The biaxial strain in the (0001) plane is sought at which CdCu2SnO4 (P-3m1) has a density of 6.149 g/cm³ within 0.008 g/cm³. Each run is a PBEsol calculation in the unnamed plane-wave code. The accessible settings are limited to -0.75, 0, +0.75 and +1.5 %.

A first run at 0 % yields 6.095 g/cm³. So far the value is too low, and stretching a crystal usually lowers its density. This points to -0.75 %, which gives 6.152 g/cm³. The result is within the tolerance, so the search stops here, after two runs. Interpolated between runs, 6.149 g/cm³ corresponds to about -0.711 %.